This section shows how the biaxial strain in the (001) plane needed for a strain normal to the plane of -1.026 % in SrHf2PbO6 (Pmm2) can be found by calculation. We accept a deviation of 0.300 % and use PBE in VASP 6.6.1. The available settings are limited to -3, -1.5, +1.5 and +3 %, and the answer must be sought among these.

Our starting point is -1.5 %, which gives 1.503 %. Our result is too high, and we use what is known to decide the next step. As a crystal that is stretched in a plane usually gets thinner across it, the appropriate setting is +3 %. With it we obtain -1.690 %. A straight line through the last two results reaches the target at about +2.1 %. The nearest available setting is +1.5 %, which gives -0.964 %. This is within the tolerance of the target, so the search ends here after three runs.